A crystal with the wanted band gap among crystals of space group I-4 that contain sulfur

This search covers 11 crystals of space group I-4 that contain sulfur. The aim is a band gap of 0.4 eV, within 0.1 eV, calculated with r2SCAN in GPAW, one crystal after another. Known beforehand for all candidates, the mean atomic mass is:

```
candidate   mean atomic mass (u)
Ga2HgS4                       67
InTlAg2S4                     83
ZnAu2SiS4                     77
ZnAg2SiS4                     55
NaSrLiGeS4                    40
BPS4                          28
InCu2BS4                      48
CuAg2AsS4                     60
CuAgHgPbS4                    88
ScPS4                         34
Li2CdSiS4                     35
```

Earlier results for crystals of space group I-4 that contain sulfur show that those with a higher mean atomic mass mostly have a smaller band gap. This guides the choice of candidates.

We begin the search at ZnAg2SiS4, which yields 2.1 eV. That is too high, so we move to a crystal with a higher mean atomic mass: InTlAg2S4, at 83 u. It gives 0.2 eV. From the last two results, a straight line places the target at a mean atomic mass of about 80 u. ZnAu2SiS4, with 77 u, lies closest and yields 1.0 eV. The search ends with no match after three runs. Judging by the results and the guiding rule, the wanted mean atomic mass lies between 77 u and 83 u, but the untried candidates offer nothing there. The best result remains 0.2 eV for InTlAg2S4.